An elastic constant C13 of 189.8 GPa, within 7.0 GPa, is to be found among 10 crystals of space group P-6m2. Calculations with PBEsol in CP2K are carried out for one candidate at a time. The table below lists the formation energy of the candidates, as obtained in earlier calculations.

```
candidate  formation energy (eV/atom)
LaScO3                          −3.20
TaNbPC                          −0.12
RhRu3                           −0.01
W2SiGe                           0.09
TaNbN2                          −1.39
In3IBr2                         −0.67
W2SiB                           −0.08
LaLuO3                          −3.24
SrAlSn                          −0.39
K3IBr2                          −1.79
```

In earlier results for crystals of space group P-6m2, the elastic constant C13 mostly rises with the formation energy, a higher formation energy going with a higher elastic constant C13. This trend guides the selection. A value of 179.5 GPa results for TaNbN2, the first candidate. A crystal with a higher formation energy is needed because the last value is too low. The choice falls on In3IBr2 (formation energy −0.67 eV/atom), which gives 19.8 GPa. For In3IBr2, the result departs from the target instead of approaching it. The formation energy therefore cannot be the sole guide, and the search goes on. To raise the result, a crystal with a higher formation energy is required, and W2SiGe, with 0.09 eV/atom, is selected. It gives 187.0 GPa. The target of 189.8 GPa is met within the tolerance, and the search among the crystals ends here.